### Data for crystals that contain ruthenium: locating a given density of states near the Fermi level

This section records a search among 11 crystals that contain ruthenium for one with a density of states near the Fermi level of 0.442 states/eV per atom, with a tolerance of 0.030 states/eV per atom. Candidates are calculated one after another with PBEsol using VASP.

Previous calculations give the mean nearest-neighbour distance for each of the candidates. These values are set out in the table that follows.

```
candidate      structure  mean nearest-neighbour distance (Å)
Ag3Ru               Cmmm                                2.725
CrAlRu2          Heusler                                2.556
HfRuPb2O6           I4/m                                2.117
Ni2RuSn          Heusler                                2.586
Zr2HfRuN2           Amm2                                2.138
AlGaCo2Cu2Ru2       P4mm                                2.479
Nb3RuN4             P3m1                                2.130
Ru3Si2             P-3m1                                2.419
SrZnRuO4            I4mm                                1.966
NbRuCN             P-6m2                                2.034
Sr2NbRuO6           C2/m                                2.099
```

Previous work on crystals that contain ruthenium shows that a larger mean nearest-neighbour distance usually goes with a higher density of states near the Fermi level. Within crystals that contain ruthenium, this serves as a guide when choosing which candidate to calculate.

The first candidate is Zr2HfRuN2, with a density of states near the Fermi level of 0.672 states/eV per atom.

The value is too high. A crystal with a smaller mean nearest-neighbour distance is taken next, SrZnRuO4 (1.966 Å), and gives 0.463 states/eV per atom.

This crystal matches the target within the tolerance and is the one sought.